# A search among crystals of three elements for a chosen volume per atom

Among 12 crystals of three elements, one was sought whose volume per atom came to 21.9 Å³, to within 0.9 Å³. The candidates were calculated one by one with PBE+D3(BJ), using Quantum ESPRESSO. For every candidate, the mean atomic mass had been known beforehand. The values are given below.

```
candidate         mean atomic mass (u)
Ca3BiP (P-6m2)                   72.04
NaSi2N3 (Cmc2_1)                 20.20
AlCuO2 (P4/mmm)                  30.63
Al2TeSe2 (R-3m)                  67.90
LiCuBr2 (P-4m2)                  57.57
AlGaO3 (R3m)                     28.94
Bi3Te2S (P-3m1)                 152.37
HgSnF6 (P4/mmm)                  54.16
Cd2TeSe (P3m1)                  107.85
Cd2BiCl (R3m)                   117.31
Ga4PN3 (Imm2)                    43.99
GaIn2Se3 (C2/m)                  89.38
```

In choosing among the candidates, use was made of earlier results for crystals of three elements: those with a higher mean atomic mass had mostly shown a larger volume per atom. A first calculation, for AlCuO2, gave a volume per atom of 10.5 Å³. This was too low, so a crystal with a higher mean atomic mass was taken next: Ca3BiP, whose mean atomic mass was 72.04 u. It gave 35.3 Å³. A straight line through the two most recent results met the target at a mean atomic mass of about 49.67 u. Since HgSnF6 came nearest with 54.16 u, it was taken next and gave 20.9 Å³. By a linear estimate through the last two results, the target lay at a mean atomic mass of about 55.40 u. Of those not yet calculated, LiCuBr2, at 57.57 u, came closest. It gave 21.8 Å³. The crystal examined last was accordingly the one being looked for.